This section finds the share of Cr replaced by Mo at which NbCr2 (cubic Laves) has a mean nearest-neighbour distance of 2.7855 Å, within 0.0090 Å. The runs use PET-OMat-S in UPET 0.3.1. Runs are available only at 0, 25, 50, 75 and 100 %.

A first run is made at 75 %. The result is 2.6980 Å.
The result is too low, but one run cannot show which way to move. A second run at 25 % gives 2.6402 Å.
The result is further from the target than before. The search turns to 100 %, on the other side. It gives 2.7886 Å.
This meets the target of 2.7855 Å within the tolerance. The search is complete.